# Matching a wanted band gap within crystals that contain tungsten

The question here is which of 13 crystals that contain tungsten has a band gap of 1.907 eV, within 0.100 eV. We calculate the band gap for one candidate at a time, using HSE06 in VASP. We took the structures as relaxed with r2SCAN and did not relax them again.

Each candidate's mean atomic mass is already available and is shown in the table.

| candidate | structure | mean atomic mass (u) |
|---|---|---|
| WTeO6 | P4mm | 51 |
| InWO4 | Cmmm | 60 |
| WSiSn2O8 | R3m | 48 |
| HfWN2 | P-6 | 98 |
| WSe3O12 | R-3 | 38 |
| TiWO5 | I4mm | 45 |
| ZnCdW2Se8 | P2 | 98 |
| Hf3WO8 | P-4m2 | 71 |
| Ni4WMo3O16 | C2 | 40 |
| WSO2 | Cmmm | 62 |
| TiWO5 | C2 | 45 |
| WSO6 | P4mm | 39 |
| W2MoSi6 | C222 | 70 |

In crystals that contain tungsten, as earlier results show, the band gap mostly decreases as the mean atomic mass becomes higher. This served as our guide in the search. The search begins with Hf3WO8. Its band gap is 0.000 eV. To bring the value up, we take TiWO5 (I4mm), which has a lower mean atomic mass (45 u). This gives 1.921 eV. This crystal is the one the search was after. Finding it took two runs in total.